Which of 11 crystals that contain zirconium has a band gap of 1.07 eV, within 0.08 eV? I calculate the band gap with HSE06 in the unnamed plane-wave code, one candidate at a time. I took the structures from an earlier relaxation with PBE+D3(BJ).

For every candidate, the mean atomic mass is known in advance and given below.

| candidate | structure | mean atomic mass (u) |
|---|---|---|
| ZrSe2 | CdI2 type | 83 |
| ZrVS4 | P-3m1 | 45 |
| ZrTiN2Cl2 | Pmm2 | 40 |
| ZrSeS | C2/m | 67 |
| ZrO2 | CdI2 type | 41 |
| Zr2Te3Se | P-3m1 | 107 |
| ZrHf2TiCl12 | P-31m | 58 |
| Zr4Te3Se3S2 | P3m1 | 87 |
| Zr2TeSeS2 | P3m1 | 76 |
| Zr2SeS3 | P3m1 | 60 |
| ZrSnS4 | P-3m1 | 56 |

For crystals that contain zirconium, earlier results link a higher mean atomic mass to a lower value of band gap in most cases. I pick candidates with this in mind. First I calculate ZrO2 and get 5.53 eV. That is too high, so I take a crystal with a higher mean atomic mass next: Zr2Te3Se, whose mean atomic mass is 107 u. It gives 0.00 eV. A straight line through the last two results puts the target at a mean atomic mass of about 94 u. Of the candidates left, Zr4Te3Se3S2 comes nearest, with 87 u, and it gives 0.00 eV. Too low, so I move to a lower mean atomic mass and pick Zr2TeSeS2 (76 u). The result is 0.00 eV. Below the target. A crystal with a lower mean atomic mass comes next, Zr2SeS3 with 60 u, giving 1.06 eV. The result lies within the tolerance, so this crystal is the one sought.